Here the question is which of 10 crystals of space group I-4m2 has a c-axis lattice thermal conductivity at 300 K of 10.37 W/(m K), within 0.90 W/(m K). To answer it, I calculate the c-axis lattice thermal conductivity at 300 K with PBEsol in VASP, one crystal at a time. For each candidate, the transverse speed of sound is known from earlier calculations and is given here.

\begin{tabular}{lr}
\hline
candidate & transverse speed of sound (km/s) \\
\hline
Cd3Te2S & 1.6 \\
MgZn2Te3 & 1.9 \\
AlB2Sb3 & 3.1 \\
Al2InSbP2 & 3.0 \\
ZnCd2S3 & 2.1 \\
ZnCd2Se3 & 1.8 \\
AlIn2As3 & 2.4 \\
In3AsP2 & 2.4 \\
MgZn2Te2Se & 2.0 \\
ZnCd2Te3 & 1.7 \\
\hline
\end{tabular}

Within crystals of space group I-4m2, the earlier data show that a higher transverse speed of sound usually means a higher c-axis lattice thermal conductivity at 300 K. This guides which crystal I look at next. My first calculation is for MgZn2Te3, and it gives 7.53 W/(m K). Too low, so the next candidate should have a higher transverse speed of sound. I pick ZnCd2S3, with 2.1 km/s, which gives 8.36 W/(m K). That is too low, so I turn to a crystal with a higher transverse speed of sound: AlIn2As3, whose transverse speed of sound is 2.4 km/s. It gives 10.86 W/(m K). This crystal meets the requirement, so no further candidates need to be checked.